Our target is a volume per atom of 25.221 Å³, within 0.700 Å³, among 14 crystals that contain arsenic. Candidates are calculated one at a time with PBE in Quantum ESPRESSO. We start from the mean atomic mass, known in advance for all candidates:

| candidate | structure | mean atomic mass (u) |
|---|---|---|
| Ga2In3AsP4 | R3m | 68.27 |
| BaCd2As2 | P-3m1 | 102.40 |
| AlAs | zinc blende | 50.95 |
| Al3SbAsP3 | Pmm2 | 46.32 |
| Ga4AsN3 | P3m1 | 49.48 |
| Al3GaAs2P2 | Fmm2 | 45.31 |
| Al3GaAsP3 | Pmm2 | 39.81 |
| GaIn3Sb2As2 | R3m | 100.94 |
| GaIn4As3P2 | Imm2 | 81.57 |
| GaIn3As3P | Pm | 83.74 |
| Al6AsPN4 | Cm | 26.98 |
| BaAgRhAs2 | I-4m2 | 99.59 |
| AlIn4Sb2As3 | R3m | 95.45 |
| Li2AsPS6 | Cm | 31.21 |

Earlier results for crystals that contain arsenic show that those with a higher mean atomic mass mostly have a larger volume per atom, and we use this to guide the choice among them.

For AlIn4Sb2As3, the first candidate, we obtain 30.980 Å³.

Since the value is too high, the next candidate should have a lower mean atomic mass. We chose Ga2In3AsP4, with 68.27 u, and found 24.741 Å³.

This meets the target of 25.221 Å³ within the tolerance, so the search ends with this crystal.